## Search among crystals that contain nitrogen for a given maximum zone-centre phonon frequency without LO shift

Goal: find one of 11 crystals that contain nitrogen with a maximum zone-centre phonon frequency without LO shift of 687.6 cm⁻¹, within 10.0 cm⁻¹. Candidates are calculated one by one with MS2 in VASP.

The table lists the mean nearest-neighbour distance of each candidate from earlier calculations.

| candidate | structure | mean nearest-neighbour distance (Å) |
|---|---|---|
| Li2ZrN2 | P-3m1 | 2.11 |
| ScInN2 | P4/mmm | 2.29 |
| InN | wurtzite | 2.16 |
| InN | zinc blende | 2.17 |
| Li2HfN2 | P-3m1 | 2.09 |
| InN | rock salt | 2.32 |
| ScN | zinc blende | 2.12 |
| ScN | rock salt | 2.25 |
| MgGeN2 | P3m1 | 1.89 |
| GaN | wurtzite | 1.94 |
| HfN | rock salt | 2.25 |

The search relies on a rule for crystals that contain nitrogen. From earlier results, those with a larger mean nearest-neighbour distance mostly show a lower maximum zone-centre phonon frequency without LO shift.

We start with ScInN2. It gives 524.8 cm⁻¹. The result is below the target. Next is InN (wurtzite), whose mean nearest-neighbour distance is smaller, at 2.16 Å. It gives 563.4 cm⁻¹. This falls short. The next candidate, Li2HfN2, has a smaller mean nearest-neighbour distance of 2.09 Å. Its result is 657.7 cm⁻¹. This is too low. So a crystal with a smaller mean nearest-neighbour distance is next: GaN, with 1.94 Å. It gives 682.3 cm⁻¹. This is the one that was looked for. The search stops after four runs.